At which share of S replaced by Se does Na2S (antifluorite) have a band gap of 2.97 eV, within 0.02 eV? The calculations below, done with r2SCAN in GPAW, answer this. The geometries come from a prior relaxation with PBEsol. We can only run the calculations at 0, 25, 50, 75 and 100 %.

At 100 %, the first run gives 2.69 eV.

With the first run at the limit of the range giving a value that was too low, every remaining setting lies on one side of it. Next in line was 50 %, which gave 2.84 eV.

The linear estimate from the last two runs is about 7 %. The closest setting available is 0 %, giving 3.11 eV.

The last two runs give a linear estimate of about 26 %. The next run is at 25 %, the nearest setting, and gives 2.97 eV.

The result is within the tolerance. The search is finished after four runs.

For reference, the full list of runs, oldest first:

```
share replaced (%)  band gap (eV)
100                          2.69
50                           2.84
0                            3.11
25                           2.97
```